We want to find the pressure at which Al3InN4 (P3m1) attains a lattice parameter c of 10.3585 Å, to within 0.0100 Å. This is done with a series of calculations using PET-OMat-S in UPET 0.3.1. A run is possible at each of 0, 5, 10 and 15 GPa, and these are the only settings we can use.

The first run, at 0 GPa, gives 10.5410 Å. The result up to this point is too high. It is known that pressure usually shortens the lattice parameters, so the setting has to be shifted accordingly, and with 10 GPa the calculation gives 10.3642 Å. With this result inside the tolerance, the search stops, having taken two runs in total.